Tuning the ionisation energy of Bi5SbTe9 (single layer) by biaxial strain in its plane

The ionisation energy of Bi5SbTe9 (single layer) is to reach 5.462 eV, within 0.006 eV, by a suitable choice of biaxial strain in its plane. Calculations with r2SCAN+rVV10 in VASP find it. The geometries come from an earlier relaxation with another method, PBEsol. The available settings are limited to -1, -0.5, 0, +0.5 and +1 %.

Run 1, at 0 %, gives 5.420 eV.
This is too low, and one run cannot show which way to go, so a second run is made at -1 %. It gives 5.357 eV.
By a straight line through the last two runs, the target lies at about +0.67 %. Running +0.5 %, the closest available, yields 5.451 eV.
The last step went the right way but not far enough, so the next run is at +1 %, further on. It gives 5.480 eV.
No setting meets the tolerance. The target 5.462 eV lies between the results for the neighbours +0.5 % and +1 %, but neither is close enough. The nearer is +0.5 %, with 5.451 eV, and a straight line between the two reaches 5.462 eV at about +0.69 %.